# Matching a desired formation energy within a set of crystals of space group Fddd

Which of 13 crystals of space group Fddd reaches a formation energy of -2.12 eV/atom, within 0.09 eV/atom? To answer this, I computed the formation energy of one candidate at a time with PBE+U in VASP.

From earlier calculations, I compiled the volume per atom of all candidates, as listed below.

| candidate | volume per atom (Å³) |
|---|---|
| LiMnO2 | 9.6 |
| Gd2TlSi3 | 22.3 |
| K3Mn2BiO6 | 15.0 |
| EuIr2B2 | 15.4 |
| V2CdS2O10 | 12.2 |
| ZnNi2P2O8 | 11.4 |
| Cr2HgP2O8 | 12.9 |
| Cs3Mn2O4 | 20.7 |
| V2HgPt2O8 | 14.5 |
| EuPd2C2 | 15.2 |
| EuAu2B2 | 17.0 |
| GdRu2B2 | 14.6 |
| Fe2HgN2O8 | 11.5 |

I chose candidates using a trend seen in earlier results for crystals of space group Fddd: those with a larger volume per atom mostly also have a higher formation energy.

I began with GdRu2B2 and found a formation energy of -0.51 eV/atom. Since the result is above the target, the next candidate was LiMnO2, with a smaller volume per atom of 9.6 Å³. This gave -2.17 eV/atom. I find that LiMnO2 satisfies the target with -2.17 eV/atom, reached after two runs in total.